To establish the pressure that gives Mg (hcp) a mean nearest-neighbour distance of 3.1764 Å, within 0.0020 Å, a series of PET-MAD-S 1.6 calculations is run in UPET. Calculations are available only at 0, 0.5, 1 and 1.5 GPa.

Initially, a run is made at 1 GPa. It returns 3.1481 Å. Because pressure usually brings the atoms closer together, a value that is too low points to 0 GPa as the next setting. This run gives 3.1750 Å. The result meets the target of 3.1764 Å within the tolerance, so the search stops after two runs.